# Which of the crystals that contain aluminium has the wanted elastic constant C11

The task is to find, among 11 crystals that contain aluminium, one whose elastic constant C11 is 129.1 GPa to within 4.0 GPa. Each candidate is calculated separately with WC in SIESTA. We begin from earlier calculations, which give the following formation energy for the candidates.

| candidate | structure | formation energy (eV/atom) |
|---|---|---|
| Al2S3 | R-3c | -1.1914 |
| Al2AsP | R3m | -0.5288 |
| AlGaBi2 | P3m1 | 0.0881 |
| GaAlSb2 | P3m1 | -0.1218 |
| Al2Pt | antifluorite | -0.8853 |
| Al2SbAs | R3m | -0.2790 |
| Al2NiRu | P4/mmm | -0.7022 |
| Al2SbAs | P3m1 | -0.2723 |
| AlSb | Pa-3 | -0.0572 |
| Al2Au | antifluorite | -0.4651 |
| ZnAlPSe | R3m | -0.5904 |

Earlier results for crystals that contain aluminium show that those with a higher formation energy mostly have a lower elastic constant C11. This guides the choice.

For the first candidate, Al2S3, the calculation gives 181.7 GPa. This is too high, so the next candidate should have a higher formation energy: Al2Pt, with -0.8853 eV/atom. It gives 178.2 GPa. Since the value is too high, we choose ZnAlPSe, whose formation energy is higher, at -0.5904 eV/atom. Its result is 130.4 GPa. This crystal meets the target of 129.1 GPa within the tolerance, so it is the one we wanted.